LiO (P6_3/mmc): adjusting biaxial strain in the (11-20) plane to obtain a required minimum direct gap

This brief records a search for the biaxial strain in the (11-20) plane that brings the minimum direct gap of LiO (P6_3/mmc) to 2.161 eV, to within 0.008 eV, using BEEF-vdW as implemented in VASP 6.6.1. Results can be obtained at -1, 0, +1 and +2 %. Intermediate or additional settings are not available.

The search begins at 0 %, which gives 2.138 eV.

A second run is needed to find the direction, the first value being too low. It is made at -1 % and gives 2.179 eV. Although the target of 2.161 eV lies between the results for the neighbouring settings -1 % and 0 %, neither is within the tolerance. The closest result belongs to -1 %, namely 2.179 eV. By linear interpolation, the target would be reached at approximately -0.6 %.